## A chosen density sought among crystals that contain cobalt

It was to be found which of 11 crystals that contain cobalt reaches a density of 5.082 g/cm³, within 0.200 g/cm³. For this, the candidates were calculated one at a time with PBE, using GPAW 26.7.0.

The following table lists the mean atomic mass of each candidate, as already known:

```
candidate           mean atomic mass (u)
FeCo2SnC (P4/mmm)                  60.89
TiNb3Co4 (P4/mmm)                  70.29
FeCoCuPb (F-43m)                   96.38
CoPdPt (P3m1)                     120.14
Co2Pd2Si3Ge (Pm)                   60.95
Co3RuSi8 (Cmmm)                    41.88
Y2Ga8Co (P4/mmm)                   72.23
MnCo2RuSn2 (P-3m1)                 85.22
CoNiCu4Sn2 (Amm2)                  76.15
Fe2CoNi (P-6m2)                    57.33
Al3CoNiRu (P4mm)                   49.94
```

In the search, use was made of earlier results for crystals that contain cobalt, which show that a higher density is mostly found together with a higher mean atomic mass. The first calculation was done for MnCo2RuSn2 and gave a density of 9.585 g/cm³. Too high a result was obtained, and the next candidate, Al3CoNiRu, was picked for its lower mean atomic mass of 49.94 u. Its result is 6.617 g/cm³. To bring the result down, Co3RuSi8 was taken next, as its mean atomic mass of 41.88 u is lower. It gave 5.155 g/cm³. With this value the target of 5.082 g/cm³ is reached within the tolerance, and this crystal was taken as the answer after three runs.